# A crystal with a chosen mean nearest-neighbour distance, picked from crystals of three elements

Search over 11 crystals of three elements for a mean nearest-neighbour distance of 3.3980 Å, within 0.0400 Å. Method: PBE. Program: CP2K. One candidate per run. The table lists the mean atomic mass of all candidates, known beforehand.

| candidate | mean atomic mass (u) |
|---|---|
| BaTiS3 (P4mm) | 56.28 |
| CdGeP2 (I-42d) | 61.75 |
| Ga3SbAs2 (P3m1) | 80.13 |
| CsPbI3 (P4/mbm) | 144.16 |
| Al3As2N (P3m1) | 40.80 |
| TiCO4 (F-43m) | 20.65 |
| K2WCl6 (Fm-3m) | 52.75 |
| LaCo2C2 (I4/mmm) | 56.16 |
| SiGeC (Cm) | 37.58 |
| TaNb3C4 (Pmmm) | 63.46 |
| Ca2AuN (Heusler) | 72.78 |

In earlier data on crystals of three elements, candidates whose mean atomic mass is higher mostly also have a mean nearest-neighbour distance that is larger. The next pick relies on this.

First candidate: K2WCl6, with 2.6360 Å. This is too low. The next candidate is Ga3SbAs2, whose mean atomic mass is higher, at 80.13 u. It gives 2.5260 Å. Ga3SbAs2 goes against the rule of thumb. Its result is further from the target. The mean atomic mass alone does not decide. The search continues. Since the value is too low, the next crystal needs a higher mean atomic mass. CsPbI3 has a mean atomic mass of 144.16 u. Its calculated value is 3.3910 Å. That matches 3.3980 Å. Search done after three runs.